Search among films with (11-20) faces that contain nickel for a target work function

Among 9 films with (11-20) faces that contain nickel, a work function of 4.79 eV (tolerance 0.02 eV) is sought. Each candidate is calculated in turn with r2SCAN using the unnamed code.

From earlier calculations, the mean nearest-neighbour distance values are as follows.

```
candidate,crystal structure,film,mean nearest-neighbour distance (Å)
CoNiSi3Ge(11-20),–,"8 Å, Co at the surface",2.321
NiBi(11-20),NiAs type,4.1 Å,2.563
Ni4PdPt2(11-20),R3m,4.0 Å,2.450
Ni2SbAs(11-20),P-6m2,5.6 Å,2.392
NiAs(11-20),NiAs type,7.3 Å,2.326
NiTe(11-20),NiAs type,7.9 Å,2.518
CoNiSi4(11-20),–,"9 Å, Co at the surface",2.289
Al3Ni2(11-20),P-3m1,8.0 Å,2.397
MnNiF6(11-20),R-3,7.4 Å,1.800
```

Among films with (11-20) faces that contain nickel, a larger mean nearest-neighbour distance mostly goes with a smaller work function, according to earlier results. The search uses this.

Run 1 is NiBi(11-20). Its work function is 3.95 eV. Since the value is below the target, a candidate with a smaller mean nearest-neighbour distance follows: Al3Ni2(11-20), at 2.397 Å. Result: 4.80 eV. This crystal meets the criterion, so no further candidates are checked.